# The density of Mg2Zn2SeS3 (P3m1) as a function of biaxial strain in the (10-10) plane

We searched for the biaxial strain in the (10-10) plane that brought the density of Mg2Zn2SeS3 (P3m1) to 3.356 g/cm³, to within 0.004 g/cm³, using PBEsol calculations in Quantum ESPRESSO. Only a fixed set of settings was available for the simulations: 0, +0.8, +1.6 and +2.4 %.

The initial run was made at 0 % and gave 3.412 g/cm³. The value so far was too high. Since stretching a crystal usually lowers its density, the next run used +0.8 %, which gave 3.384 g/cm³.

According to a linear estimate from the last two points, the target lay at about +1.60 %. The run at +1.6 %, the nearest setting, gave 3.354 g/cm³. The value was within the tolerance of the target, which ended the search after three runs.